At what pressure does BaZrAl2O6 (R32) reach a lattice parameter a of 5.345 Å, to within 0.003 Å? Calculations with PBE in Quantum ESPRESSO can settle this. The choice is limited to 0, 2, 4 and 6 GPa, so any answer has to be one of those.

A first calculation at 0 GPa comes out at 5.401 Å. At this point the result is too high. The physics helps here: pressure usually shortens the lattice parameters. So 2 GPa is the sensible next step, and it returns 5.382 Å.

A straight line through the last two runs reaches the target at about 5.9 GPa. The nearest available setting is 6 GPa, which gives 5.347 Å. That is within the tolerance, so the search stops here.

To keep things easy to follow, all runs are collected below in the order they were done.

| pressure (GPa) | a (Å) |
|---|---|
| 0 | 5.401 |
| 2 | 5.382 |
| 6 | 5.347 |